Among 11 crystals that contain potassium, one with a band gap of 1.4 eV, within 0.2 eV, is sought. Calculations use LDA in GPAW, one candidate per run. The geometries used here come from an earlier relaxation with PBEsol.

Known mean atomic mass for all candidates:

```
candidate	structure	mean atomic mass (u)
KLaSn2O6	P4/mmm	51.1
KLaHfNbO6	F-43m	54.5
CsKPb2I6	P4/mmm	134.8
CsKHfF6	P3m1	51.6
KLiBi2O6	R32	56.0
K2PdBrCl3	Amm2	53.0
KTiPI	R3m	61.2
KClO3	R3m	24.5
K4Ag2BiAs	Amm2	82.0
KLiTaNbO6	C2	41.6
KNa2Ti2AgO6	C2	32.1
```

Earlier results for crystals that contain potassium show that a higher mean atomic mass mostly goes with a smaller band gap. This guides the choice among crystals that contain potassium.

Candidate 1: KLiTaNbO6. Result: 3.8 eV.

The result is above the target, so the next candidate has a higher mean atomic mass: K4Ag2BiAs, at 82.0 u. It gives 0.9 eV.

The last value is too low. Moving to a lower mean atomic mass, the next candidate is KTiPI, with 61.2 u. It gives 0.0 eV.

The result for KTiPI moved away from the target, contrary to the rule of thumb. The mean atomic mass is therefore not the only factor. The search continues. Since the value falls short of the target, KLaSn2O6 is chosen next for its lower mean atomic mass of 51.1 u. Result: 1.4 eV.

This crystal satisfies the requirement, so no further candidates are checked. Total: four runs.